I sought the pressure at which the mean nearest-neighbour distance of Au2O3 (Fdd2) comes to 1.973 Å with a tolerance of 0.001 Å, running PBEsol calculations in VASP at several settings. The available data are limited to the settings 0, 2, 4 and 6 GPa.

I started the search at 0 GPa, where the value comes out as 1.979 Å.

The search has so far produced a value that is too high. As pressure usually brings the atoms closer together, the setting to try next is 2 GPa. Its result is 1.976 Å.

Drawing a straight line through the two most recent points, I expect the target at about 4.0 GPa. The nearest setting I can use is 4 GPa, giving 1.973 Å.

This meets the target of 1.973 Å within the tolerance, which concludes the search.